Our search covers 11 crystals that contain bismuth. The target is a bulk modulus of 112.68 GPa with a tolerance of 3.00 GPa. Each step is one calculation with SevenNet-l3i5 in SevenNet 0.13.0.

For every candidate, the mean nearest-neighbour distance is already known from earlier calculations. Here they are.

```
candidate   structure  mean nearest-neighbour distance (Å)
Sc6BiSb         P-6m2                               3.1866
TlBiSeS        P4/mmm                               2.9758
Cd2BiSbO6          R3                               2.1168
In2Ni3Bi2        C2/m                               2.6785
Bi2SbAs3           Cm                               2.7103
LaTiBiO6         P312                               2.0628
LaAl2BiO6       Fm-3m                               2.0589
Ag3Bi2SbS6      P-3m1                               2.8022
Ga4Bi3As         Amm2                               2.6438
BaVBi2         I4/mmm                               3.1396
KBiF4            R-3m                               2.3989
```

We can make use of earlier results for crystals that contain bismuth. In those, the mean nearest-neighbour distance and the bulk modulus mostly move in opposite directions, so a larger mean nearest-neighbour distance points to a lower bulk modulus.

The search opens with Ga4Bi3As, whose bulk modulus turns out to be 33.81 GPa.

We are below the target, so the next crystal should have a smaller mean nearest-neighbour distance. LaAl2BiO6 fits, with 2.0589 Å, and gives 191.39 GPa.

A straight line through the last two results puts the target at a mean nearest-neighbour distance of about 2.3511 Å. Of the crystals left, KBiF4 comes nearest, with 2.3989 Å. It gives 41.77 GPa.

The last two results define a straight line. It reaches the target at a mean nearest-neighbour distance of roughly 2.2378 Å, so we take Cd2BiSbO6, with 2.1168 Å. The result is 103.67 GPa.

A linear estimate from the last two results points to a mean nearest-neighbour distance of about 2.0757 Å. Among the remaining crystals, LaTiBiO6 is closest at 2.0628 Å, and it yields 117.09 GPa.

Let us take stock. The results so far, combined with the rule that guided our choices, say that the crystal we seek should have a mean nearest-neighbour distance between 2.0628 Å and 2.1168 Å. Checking the list of untried candidates, we find none in this range. The search therefore ends without a find. For comparison, the closest value seen across five runs was 117.09 GPa, for LaTiBiO6.